## A wanted bulk modulus among crystals that contain tantalum

The question is which of 9 crystals that contain tantalum comes within 5.00 GPa of a bulk modulus of 262.74 GPa. Calculations with PET-OMAD-S in UPET check one candidate at a time.

Earlier calculations supply the formation energies listed here for all candidates.

```
candidate    structure  formation energy (eV/atom)
TaW2Si6           Fmmm                     -0.4551
HfTaWN3           P3m1                     -0.9789
TiTaVC2            R3m                     -0.6567
TaNb5CN5          P3m1                     -1.1041
TaNbN2            Pmm2                     -1.3612
Ta3Al2Si2C3        R3m                     -0.3472
Ta3W3B2P2         Amm2                     -0.4858
TaMoSi2Ge2          Cm                     -0.3776
TaMoC2            Imm2                     -0.2957
```

Earlier results on crystals that contain tantalum guide the selection. Where the formation energy is higher, the bulk modulus is mostly lower.

1. We start with HfTaWN3. Its bulk modulus comes out as 333.91 GPa.
2. The result exceeds the target. We move to a higher formation energy and pick Ta3W3B2P2 (-0.4858 eV/atom), which gives 261.35 GPa.

This is the crystal sought. The search takes two runs in all.